Pressure as a control on the band gap of BaZrAg2Te4 (Cmm2)

For BaZrAg2Te4 (Cmm2), the goal is a band gap of 0.953 eV within 0.030 eV, and the pressure that gives it is sought through PBE calculations in GPAW 26.7.0. Runs are possible at 0, 1, 2 and 4 GPa only, so the answer has to be one of these settings.

At 0 GPa, the first run yields 1.288 eV. With the first setting already at the limit of the range and its result too high, every remaining candidate lies on one side. Next in line is 2 GPa, with a result of 0.957 eV. That result lies close enough to 0.953 eV, so no further run is needed.